The mean nearest-neighbour distance of CdCu2Sn3O6 (P4mm) as a function of biaxial strain in the (001) plane

The question here: at what biaxial strain in the (001) plane does the mean nearest-neighbour distance of CdCu2Sn3O6 (P4mm) reach 2.099 Å, within 0.001 Å? We answer it with PBE+D3(BJ) calculations in VASP 6.6.1. Only the settings -2.25, -1.5, -0.75 and 0 % can actually be computed here.

Our first calculation is at 0 %, and it gives 2.108 Å.

The current value is too high. From physics, stretching a crystal usually moves its atoms apart, so the search moves on to −1.5 %. The result is 2.090 Å.

From a linear estimate, the target should lie near −0.75 %. The closest setting available is −0.75 %, giving 2.099 Å.

This is within the tolerance, and no further runs are needed.